The target is an effective hole mass of 1.66 mₑ for H2C4SN (P2_1/c), with a tolerance of 0.02 mₑ, and the setting to be varied is the pressure. The calculations are done with r2SCAN+D4 in the unnamed plane-wave code. Only the settings 0, 1.5, 3, 4.5 and 6 GPa are available for the runs.

Starting at 0 GPa, the calculation returns 2.62 mₑ.

The search began at one of the two extreme settings, and the value obtained there was too high. This leaves only the settings on a single side as options, and 3 GPa was run next. It gave 1.89 mₑ.

A straight line through the last two results reaches the target at about 3.9 GPa. The nearest available setting is 4.5 GPa, which gives 1.73 mₑ.

The change was in the right direction, though too small, and the setting is therefore taken further, to 6 GPa. The result is 1.62 mₑ.

Since the target of 1.66 mₑ falls between the results for 4.5 GPa and 6 GPa, and these are neighbouring settings, no setting in between is available to try. Neither result is within the tolerance, so the search stops here. The better of the two is 6 GPa, with 1.62 mₑ, and interpolating linearly gives about 5.5 GPa as the point where the target would be met.